### A screen of crystals of four elements for a chosen effective electron mass

Which of 13 crystals of four elements has an effective electron mass of 0.276 mₑ, within 0.020 mₑ? We calculate the effective electron mass one candidate at a time with GLLB-SC in GPAW 26.7.0. We took structures that had already been relaxed with HSE06. Earlier calculations give the minimum direct gap of each candidate, listed below.

```
candidate,minimum direct gap (eV)
Li8SiSnO8 (Amm2),6.46
Cd4SiGeO8 (P2/m),2.43
ZnBePbSe3 (P3m1),1.81
ZnSnAsP (I2_12_12_1),0.87
MgZnPbSe3 (P3m1),2.57
SrCa2AsN (P4/mmm),1.75
Ba2TaBiO6 (C2/m),4.36
SiSnPb2P4 (I-4),0.78
CdPb2SeS2 (P-3m1),1.47
MgPb2SeS2 (P-3m1),1.55
ZnHgPbSe3 (P3m1),1.44
ZnCdPbSe3 (P3m1),2.21
MgCd2HgSe4 (I-42m),1.64
```

For crystals of four elements, earlier results suggest a simple guide: a larger minimum direct gap usually comes with a larger effective electron mass.

For MgPb2SeS2, the first candidate, we obtain 0.303 mₑ. Since the result is above the target, we pick a crystal with a smaller minimum direct gap, namely ZnHgPbSe3 (1.44 eV). It gives 0.158 mₑ. Since the result is below the target, we pick a crystal with a larger minimum direct gap, namely CdPb2SeS2 (1.47 eV). It gives 0.280 mₑ. That meets the target of 0.276 mₑ, and this crystal is the one we were after.